Which of the crystals of space group F-43m that contain oxygen has the wanted transverse speed of sound

Among 15 crystals of space group F-43m that contain oxygen, we look for one that reaches a transverse speed of sound of 1.7 km/s, within 0.1 km/s, calculating each candidate with PBEsol in VASP. The following table shows the mean atomic mass, known in advance for every candidate.

| candidate | mean atomic mass (u) |
|---|---|
| TiCO4 | 20.6 |
| MgZnIn4O8 | 48.4 |
| HfGeO4 | 52.5 |
| SiPb6O8 | 93.3 |
| Mg4SiPbO8 | 32.9 |
| SiGeO4 | 27.5 |
| BaSrZnTeO6 | 51.4 |
| BaTaSbO6 | 59.6 |
| ZnCdRh4O8 | 51.2 |
| MgGa4CdO8 | 38.8 |
| BaSrNbAlO6 | 44.1 |
| ZnGa4CdO8 | 41.8 |
| Na4WMoO8 | 35.7 |
| MgAl4CdO8 | 26.6 |
| MgIn4CdO8 | 51.7 |

Earlier results for crystals of space group F-43m that contain oxygen guide the search. In these crystals, the transverse speed of sound is mostly lower when the mean atomic mass is higher.

We begin with Na4WMoO8 and obtain 2.6 km/s. Since the value is too high, we choose HfGeO4, with a higher mean atomic mass of 52.5 u. The calculation gives 2.3 km/s. From a straight line through the last two results, the target corresponds to a mean atomic mass of about 86.1 u. Of the crystals left, SiPb6O8 (93.3 u) fits best and returns 1.7 km/s. This value meets the target of 1.7 km/s, so the search has found its crystal.